### Si3Ge3N8 (C2): finding the biaxial strain in the (010) plane that gives a chosen effective electron mass

For Si3Ge3N8 (C2), the effective electron mass depends on the biaxial strain in the (010) plane. Runs with PBEsol in Quantum ESPRESSO are used to find where it equals 0.360 mₑ, within 0.004 mₑ. Runs are possible at -2, -1, 0, +1 and +2 % and at no other setting.

The search starts at 0 %, where the value is 0.373 mₑ.

The result lies above the target. A single run cannot reveal the trend, so the next run is at +2 %. The value there is 0.346 mₑ.

A straight line through the last two runs reaches the target at about +1.0 %. The nearest available setting is +1 %, and it gives 0.358 mₑ.

This value is close enough to the target of 0.360 mₑ. No further run is needed.